**Search over thickness of a film with (11-20) faces for a chosen ionisation energy of Ga2AsN (P3m1)**

Using PBEsol in the unnamed plane-wave code, I search for the thickness of a film with (11-20) faces that gives Ga2AsN (P3m1) an ionisation energy of 5.324 eV, with a tolerance of 0.030 eV. Only the following settings can be used for a run: 3.6, 5.4, 7.2 and 9 Å.

At 7.2 Å, the first calculation yields 4.969 eV.

The value is below the target. With a single run I cannot tell which direction raises it, so I try 5.4 Å next and get 5.165 eV.

The change helped but not enough. Going on to 3.6 Å, I get 5.338 eV.

This result is close enough to the target of 5.324 eV, and I end the search after three runs.

All runs described so far are summarized below, listed in the order they were made.

| thickness (Å) | ionisation energy (eV) |
|---|---|
| 7.2 | 4.969 |
| 5.4 | 5.165 |
| 3.6 | 5.338 |